Which of 12 crystals that contain lanthanum has a density of states near the Fermi level of 0.428 states/eV per atom, within 0.030 states/eV per atom, is examined here with PBE in SIESTA, the density of states near the Fermi level being calculated for one candidate at a time. The calculations were carried out on structures that had already been relaxed with PBEsol. For all candidates the mean atomic mass is available beforehand, as given below.

| candidate | mean atomic mass (u) |
|---|---|
| La6MgZn (P4/mmm) | 115.39 |
| La3Hg (P6_3/mmc) | 154.33 |
| LaIrSi3 (I4mm) | 83.08 |
| LaAu (Cmcm) | 167.94 |
| LaPt2Si (R-3m) | 139.29 |
| LaFeGe (P-62m) | 89.13 |
| La2CCl (R-3m) | 81.32 |
| La2Sb (I4/mmm) | 133.19 |
| LaPd2Si (R-3m) | 94.96 |
| LaSe (rock salt) | 108.94 |
| La2HfMnO6 (P4/mmm) | 60.72 |
| LaRu2Si2 (I4/mmm) | 79.44 |

The choice of candidates was guided by earlier results for crystals that contain lanthanum, according to which those with a higher mean atomic mass mostly show a higher density of states near the Fermi level.

1. The search is begun with La2Sb, giving 1.324 states/eV per atom.
2. The value is too high, and La2HfMnO6, having a lower mean atomic mass of 60.72 u, is therefore examined. It gives 0.392 states/eV per atom.
3. The value is too low, and LaRu2Si2, having a higher mean atomic mass of 79.44 u, is therefore examined. It gives 0.430 states/eV per atom.

This crystal meets the target within the tolerance and is thus the one being looked for.